### A search among crystals of space group Fm-3m for a given formation energy

Which of 10 crystals of space group Fm-3m has a formation energy of −2.796 eV/atom, within 0.070 eV/atom? The formation energy is calculated with PBEsol in VASP, one candidate at a time.

Previously calculated values of mean nearest-neighbour distance are as follows.

| candidate | mean nearest-neighbour distance (Å) |
|---|---|
| Ba2LiBrO6 | 2.06 |
| CaLaMn2O6 | 2.05 |
| Ba6GeSnO2 | 2.90 |
| Rb2SiF6 | 2.00 |
| Cs2GaCuCl6 | 2.65 |
| Rb2HgMoF6 | 2.34 |
| HfNbPb2O6 | 2.19 |
| Cd7Ag | 3.05 |
| Ca6TiO8 | 2.19 |
| NbAlPb2O6 | 2.10 |

The choice of candidates follows a trend seen in earlier results for crystals of space group Fm-3m, where a larger mean nearest-neighbour distance mostly goes with a higher formation energy.

1. The first candidate is NbAlPb2O6, with a calculated formation energy of −2.262 eV/atom.
2. With the result too high, the search turns to a smaller mean nearest-neighbour distance. Rb2SiF6, with 2.00 Å, gives −3.197 eV/atom.
3. From a straight line through the last two results, the target corresponds to a mean nearest-neighbour distance of about 2.04 Å. The nearest candidate left is CaLaMn2O6, with 2.05 Å. It gives −2.574 eV/atom.

The search ends without a match. From the results so far and the rule that guided the search, the wanted crystal should have a mean nearest-neighbour distance between 2.00 Å and 2.05 Å, but none of the untried candidates lies in that interval. The closest result was that of CaLaMn2O6, at −2.574 eV/atom.